This search goes through 8 elemental crystals until one reaches a longitudinal speed of sound of 1.944 km/s within 0.200 km/s. Calculations use PET-OMAD-S in UPET, one candidate at a time. Known values of mean nearest-neighbour distance from earlier calculations are collected here for all candidates.

```
candidate  structure  mean nearest-neighbour distance (Å)
La               fcc                               3.6277
Tl               bcc                               3.3324
Tc               fcc                               2.7104
Ge              Ia-3                               2.4505
Si              C2/m                               2.3372
As             Pm-3m                               2.6941
Si           diamond                               2.3526
Cr               bcc                               2.4341
```

In earlier results for elemental crystals, the longitudinal speed of sound is mostly lower where the mean nearest-neighbour distance is larger. The search relies on this within these crystals.

The first candidate is As, with a longitudinal speed of sound of 4.716 km/s.

Too high. The next candidate, Tl, has a larger mean nearest-neighbour distance of 3.3324 Å and gives 1.867 km/s.

With this result, the sought crystal is found and the search is complete.